This search goes through 10 crystals of space group P3m1 that contain phosphorus looking for a minimum direct gap of 2.05 eV (tolerance 0.03 eV). Each candidate is calculated on its own, using HSE06@PBE in GPAW. Structures come from an earlier relaxation with r2SCAN. Known mean atomic mass values for the candidates:

| candidate | mean atomic mass (u) |
|---|---|
| Al3AsP2 | 36 |
| AlGa3P4 | 45 |
| AlIn2P3 | 58 |
| GaB2PN2 | 25 |
| Al2Ga4As3P3 | 54 |
| Al5In3P8 | 45 |
| Al2Ga6AsP7 | 48 |
| GaIn3P4 | 67 |
| AlGa2As2P | 58 |
| YAlP2 | 44 |

For crystals of space group P3m1 that contain phosphorus, past results show mean atomic mass and minimum direct gap mostly moving in opposite directions: a higher mean atomic mass, a smaller minimum direct gap. That steers the search. Run 1 is GaIn3P4, and the minimum direct gap comes out as 1.13 eV. Below target. Next is Al2Ga6AsP7, with a lower mean atomic mass (48 u). Result: 2.12 eV. The last result is above the target, so the search moves to a higher mean atomic mass. Al2Ga4As3P3, with 54 u, gives 1.60 eV. Search closed after three runs without a hit. Going by the results so far and the rule we used to steer the search, the crystal we want should have a mean atomic mass between 48 u and 54 u, but none of the remaining candidates falls in that window. The closest was Al2Ga6AsP7, at 2.12 eV.